We screen 12 crystals that contain lithium for a volume per atom of 20.85 Å³, within 0.60 Å³, calculating one candidate after another with PET-OMat-S in UPET.

Known values of the mean atomic mass for the candidates:

| candidate | structure | mean atomic mass (u) |
|---|---|---|
| NaLiGa8 | C2/m | 58.8 |
| BaLi2Ga2 | I4/mmm | 58.1 |
| LiAgSi2B2 | P-3m1 | 32.1 |
| Li2Cd2Pd7Pt5 | I-42m | 122.4 |
| Li2VSe2 | I222 | 44.6 |
| Li2InPb | P6_3/mmc | 84.0 |
| Li3Mg | P6_3/mmc | 11.3 |
| Li2BiSbS6 | R-3 | 53.7 |
| Li4ScNbN4 | P2/m | 22.2 |
| Li3PdRu3O8 | R-3m | 37.2 |
| LiTi2 | P6_3/mmc | 34.2 |
| Li2GeSe3 | Imm2 | 53.9 |

Earlier results for crystals that contain lithium show that those with a higher mean atomic mass mostly have a larger volume per atom, which guides the choice.

The search begins with Li2BiSbS6, at 22.63 Å³. The result is too high. Next is Li2VSe2, whose mean atomic mass is lower (44.6 u), giving 20.73 Å³. The result meets the target of 20.85 Å³ within tolerance, and the search ends with this crystal after two runs.